A worked search: the electronic permittivity of crystals of three elements

Which of 10 crystals of three elements had an electronic permittivity of 8.974, within 0.200? To find out, we calculated the electronic permittivity of one candidate at a time, using LDA in VASP. As a first step, done beforehand, the crystal structures had been relaxed with PBEsol.

For each candidate, the band gap was available from earlier calculations, and we gathered these values into the table below.

| candidate | band gap (eV) |
|---|---|
| K4Br3Cl (Im-3m) | 3.92 |
| Cs2PdF6 (Fm-3m) | 2.14 |
| ScInN2 (P-4m2) | 1.28 |
| Li8Te3S (Pm-3m) | 2.25 |
| CaMgF4 (P4/mmm) | 6.09 |
| Tl2SiF6 (Fm-3m) | 4.66 |
| Cs4Br3Cl (Im-3m) | 4.37 |
| Al2AsP (R3m) | 1.26 |
| Li8TeS3 (Pm-3m) | 2.33 |
| K4Br3Cl (Pm-3m) | 4.24 |

We used a trend seen in earlier results for crystals of three elements: those with a larger band gap mostly had a lower electronic permittivity. This guided which candidate we picked. We began with Li8Te3S and obtained an electronic permittivity of 4.861. Too low. We moved to a crystal with a smaller band gap and chose Al2AsP, at 1.26 eV. Its result was 8.932. Since this matched the target of 8.974 closely enough, we had found the crystal we wanted.